### Finding the biaxial strain in the (001) plane that gives PtRu2W (Amm2) the density I want

The question is at which biaxial strain in the (001) plane the density of PtRu2W (Amm2) reaches 17.6 g/cm³, within 0.1 g/cm³, and mBEEF calculations in VASP are used to find it. The choice is restricted to -3, -2, -1 and 0 %, since those are the only settings at which runs can be made.

Starting at 0 %, the calculation yields 17.1 g/cm³. At this point the result is too low. We know that stretching a crystal usually lowers its density, so the search moves to -1 %, and that run gives 17.2 g/cm³.

The last step went the right way but not far enough, so the next run is further on at -3 %, giving 17.6 g/cm³. That falls within the tolerance, so no further runs are needed.